### Mean nearest-neighbour distance of In2O3 (R-3c) as a function of share of In replaced by Al

We seek the share of In replaced by Al at which In2O3 (R-3c) has a mean nearest-neighbour distance of 1.909 Å, to within 0.010 Å. The mean nearest-neighbour distance is calculated with PBE using Quantum ESPRESSO. Consider only 0, 25, 50, 75 and 100 %, since runs at any other setting are not possible here.

We begin at 25 % and obtain 2.015 Å. The first value lies above the target. A second run at 75 % is needed to find the direction, and it yields 1.912 Å. The result is within the tolerance of the target value, so no further run is needed. The search took two runs.